## AlCuTe2 (I-42d): reaching a target uniaxial stress by varying the strain along [100] under uniaxial stress

Here I looked for the strain along [100] under uniaxial stress that gives AlCuTe2 (I-42d) a uniaxial stress of 0.57 GPa, allowing a deviation of 0.09 GPa. All runs used r2SCAN in VASP. Keep in mind that we can only run the calculations at -1.6, -0.8, +0.8 and +1.6 %, so the answer has to be one of those settings.

I started at +1.6 %, which gives 0.94 GPa. The current result is too high, and more stretching needs more tensile stress. Putting those two together, the next setting to try was −0.8 %. It gave −0.23 GPa. A linear estimate from the last two runs suggests +0.84 %. I ran the nearest available setting, +0.8 %, and got 0.55 GPa. This result is within the tolerance, which ends the search.

For reference, here is every run in the order it was done.

```
strain (%)  uniaxial stress (GPa)
1.6                          0.94
−0.8                        −0.23
0.8                          0.55
```